Which of 13 crystals of space group R3 had a density of 5.886 g/cm³, within 0.100 g/cm³? To find out, we calculated the density of one candidate at a time, using SevenNet-0 in SevenNet 0.13.0.

The mean atomic mass of each candidate was known beforehand and is listed below.

```
candidate     mean atomic mass (u)
Ti2CdSnO6                    42.28
TaNbH2O6                     37.19
La2RuBiO6                    68.39
YIn3O6                       52.94
Mg2Zn3CdO6                   37.76
YAl4Ga2InO12                 32.15
CsKHfH6O6                    30.17
SrYTiB2O7                    29.83
CaCdSn2O6                    48.59
YAl3O6                       26.58
Ni3SeO6                      35.10
MgZn2O3                      33.84
YGa3O6                       39.41
```

Among crystals of space group R3, a higher mean atomic mass had mostly gone together with a higher density in earlier results. This pattern helped us decide which candidate to try.

As the first candidate we took YAl3O6. The result was 4.464 g/cm³.

The last value was too low, so we looked for a higher mean atomic mass. With 39.41 u, YGa3O6 fit, and it gave 5.891 g/cm³.

This crystal met the target of 5.886 g/cm³ within the tolerance, so we stopped.